**Finding the biaxial strain in the (100) plane that gives ReW (Cmmm) a chosen mean nearest-neighbour distance**

We look for the biaxial strain in the (100) plane at which the mean nearest-neighbour distance of ReW (Cmmm) reaches 2.7132 Å within 0.0020 Å, and answer this with r2SCAN calculations in GPAW. Only the settings -2, -1, 0, +1 and +2 % are open to calculation.

We start at 0 % and obtain 2.7048 Å. The current result is too low. It is known that stretching a crystal usually moves its atoms apart. The search accordingly steps to +2 %, where the value becomes 2.7230 Å. Drawing a straight line through the last two results, we expect the target at about +0.9 %. The nearest setting, +1 %, yields 2.7139 Å. This is close enough to the target of 2.7132 Å, which ends the search after three runs.